**Search among crystals of space group R3 for a given shear modulus**

This section looks among 13 crystals of space group R3 for one whose shear modulus lies within 2.00 GPa of 13.24 GPa. Each candidate was calculated in turn with SevenNet-l3i5 in SevenNet.

For each candidate, the mean nearest-neighbour distance was already available from earlier calculations. These values are as follows.

| candidate | mean nearest-neighbour distance (Å) |
|---|---|
| CoNi2WO6 | 1.9852 |
| HfZn2GeO6 | 1.9606 |
| KNaNb2O6 | 2.0640 |
| YGa2InO6 | 2.0256 |
| Al2GaInSe6 | 2.5481 |
| Co3WSi4 | 2.3393 |
| Lu2AlGaO6 | 1.9920 |
| Ga3InO6 | 1.9754 |
| AlGaIn2Se6 | 2.6073 |
| Lu2GaInO6 | 2.0863 |
| NaLiBi2O6 | 2.1568 |
| CdSbO3 | 2.1131 |
| ZrTiCo2O6 | 1.9917 |

Among crystals of space group R3, a larger mean nearest-neighbour distance has mostly gone with a lower shear modulus in earlier results. This guided the choice of candidates.

I began with CdSbO3, which gave 30.27 GPa.

With the result too high, a larger mean nearest-neighbour distance was called for, and Co3WSi4 (2.3393 Å) came next, giving 64.30 GPa.

Against expectation, Co3WSi4 moved the value away from the target, and the mean nearest-neighbour distance is therefore not the whole story. To bring the value down, I chose AlGaIn2Se6, whose mean nearest-neighbour distance is larger at 2.6073 Å. Its result was 12.31 GPa.

Its value matches the target of 13.24 GPa within the tolerance, so this is the crystal I was looking for.